Calculations with PBE, run in Quantum ESPRESSO, are used to find the pressure at which Ga2FeTe4 (P-42m) has a mean nearest-neighbour distance of 2.55 Å to within 0.01 Å. The choice of setting is confined to 0, 1.5, 3 and 6 GPa.

At 0 GPa, the first result is 2.63 Å.
Because pressure usually brings the atoms closer together, a value that is too high points towards 1.5 GPa. That setting yields 2.61 Å.
From the last two runs, a linear estimate places the target at roughly 6.0 GPa. The run at 6 GPa, the nearest setting, yields 2.55 Å.
The result is close enough to the target, and no further runs are needed.